**Finding the strain along [0001] under uniaxial stress at which KAgMo2C2 (P-6m2) reaches a target uniaxial stress**

This part of the report searches for the strain along [0001] under uniaxial stress that gives KAgMo2C2 (P-6m2) a uniaxial stress of 2.50 GPa, within 0.30 GPa, based on calculations with PBE in GPAW. Only the settings -1.5, -0.75, +0.75 and +1.5 % were available for the runs.

The first run, at -0.75 %, gives -1.28 GPa. Physics gives a clear hint here: more stretching needs more tensile stress. With the value too low, the next setting to try was +0.75 %, and it produced 1.22 GPa. From a linear estimate based on the last two runs, the target should be reached at about +1.52 %. Running at the nearest available setting, +1.5 %, gives 2.40 GPa. This is close enough to the target of 2.50 GPa, so the search ended after three runs.